Among 14 crystals of space group C2/m, we are looking for one whose Debye temperature is 509.03 K, to within 9.00 K. Each candidate is calculated in turn with MACE-MPA-0 in MACE. For every candidate, the mean atomic mass is known in advance and listed below.

| candidate | mean atomic mass (u) |
|---|---|
| ZnSiO3 | 28.29 |
| CsRbCa2Y2Te6 | 103.50 |
| Al8CoNi3 | 37.57 |
| Zr4Cr3N7 | 44.21 |
| Mg6ZnCdSe8 | 59.71 |
| SrScFe4Ge4 | 64.65 |
| Ca6Ge2SO | 43.38 |
| Fe4Ni3 | 57.07 |
| KScHf2O6 | 53.70 |
| V2NiS4 | 41.26 |
| Fe3Pd | 68.49 |
| Li2ZrNiO4 | 28.47 |
| MnFe2 | 55.54 |
| Nb3CrN4 | 48.34 |

Among crystals of space group C2/m, a higher mean atomic mass usually goes with a lower Debye temperature, according to earlier results. This helps us decide which candidate to try next.

The first candidate is CsRbCa2Y2Te6, and its Debye temperature comes out at 132.45 K.

The result is below the target. We therefore move to a lower mean atomic mass and try Ca6Ge2SO (43.38 u), which gives 305.95 K.

We are too low, which points to a crystal with a lower mean atomic mass. With 28.47 u, Li2ZrNiO4 fits, and it gives 508.10 K.

So this crystal is the one we were searching for, and we can stop here.